Search over biaxial strain in the (001) plane for a chosen volume per atom of LiAlO2 (P4_12_12)

For LiAlO2 (P4_12_12), the biaxial strain in the (001) plane is sought at which the volume per atom comes to 10.690 Å³ (within 0.020 Å³). Calculations with PBE in SIESTA 5.4.2 were used for this. The available settings are limited to -1.6, -0.8, 0, +0.8 and +1.6 %.

At +1.6 %, a value of 11.097 Å³ is obtained.

The value so far is too high. Since stretching a crystal usually gives it more volume, the next run uses +0.8 %, which gives 10.992 Å³.

A linear estimate from the last two runs puts the target at about -1.50 %. The closest setting available, -1.6 %, was used and gives 10.693 Å³.

The result is close enough to the target of 10.690 Å³, and three runs were needed in total.

All runs described above are listed below in the order in which they were carried out.

<table>
<tr><th>strain (%)</th><th>volume per atom (Å³)</th></tr>
<tr><td>1.6</td><td>11.097</td></tr>
<tr><td>0.8</td><td>10.992</td></tr>
<tr><td>-1.6</td><td>10.693</td></tr>
</table>